You wanted to know at which share of In replaced by Al GaIn5Te3Se3 (single layer) has a lattice parameter b of 11.9512 Å, to within 0.0200 Å. I ran r2SCAN in GPAW 26.7.0 at several settings to find out. Keep in mind that the calculations can only be done at 0, 20, 60, 80 and 100 %.

Starting at 60 %, the calculation gave 12.0165 Å. Too high, but with only one run I couldn't tell which way to move. A second run at 20 % gave 12.2917 Å. Wrong direction. Going to the other side, at 80 %, gave 11.9144 Å. Neither of the adjacent settings 60 % and 80 % gets within the tolerance, although 11.9512 Å lies between what they give. The best of them is 80 %, with 11.9144 Å. By linear interpolation the target would be reached at about 73 %, which is not one of the available settings.